At which biaxial strain in the (001) plane does Al5Ni2Cu2Ir (Cm) have a strain normal to the plane of 1.62 %? A deviation of up to 0.10 % is accepted. The search uses PET-OMat-S calculations run in UPET. Runs are possible only at the following settings: -2, -1, +1 and +2 %.

The search starts at +1 %. The result is -0.70 %. The current value is too low. It is known that a crystal that is stretched in a plane usually gets thinner across it. The next setting is chosen on that basis. The run uses -1 %. It gives 0.78 %. A straight line through the last two runs reaches the target at about -2.1 %. The nearest available setting is -2 %. It gives 1.61 %. This matches the target of 1.62 % closely enough. The search ends.